We ask at which biaxial strain in the (0001) plane the mean nearest-neighbour distance of GaS (P-6m2) reaches 2.3311 Å within 0.0030 Å, and answer this with LDA calculations in GPAW. We compute this quantity only at -1.5, 0, +1.5 and +3 %.

We start at 0 % and obtain 2.3257 Å. With the current value too low, we turn to +3 %, because stretching a crystal usually moves its atoms apart. This run yields 2.3553 Å. The target lies between the results at 0 % and +3 %, so we run at +1.5 % next, which gives 2.3403 Å. Neither 0 % nor +1.5 % yields a result within the tolerance, although the target of 2.3311 Å lies between them. We report 0 % as the closest, with 2.3257 Å, and a straight line through both results meets the target at about +0.6 %.

The runs appear below in the sequence in which we performed them.

```
strain (%)  mean nearest-neighbour distance (Å)
0                                        2.3257
3                                        2.3553
1.5                                      2.3403
```